## Finding the thickness of a film with (10-10) faces that gives InP (wurtzite) the wanted band gap

This search concerns InP (wurtzite). We want the thickness of a film with (10-10) faces at which its band gap is 1.161 eV, within 0.040 eV. All runs use PBE+D3 in CP2K 2026.2. Pick the setting from this list: 3.6, 7.2, 10.8 and 14.4 Å. Other values cannot be run.

First we calculate at 3.6 Å. This gives 1.718 eV.
The first run used the setting at one end of the range, and its value is too high. Only settings on one side are left. The next run uses 10.8 Å. It gives 0.987 eV.
Between 3.6 Å and 10.8 Å the target must be crossed. So the next run is at 7.2 Å. This gives 1.179 eV.
With 1.179 eV at 7.2 Å, the target is met. In total we made three runs.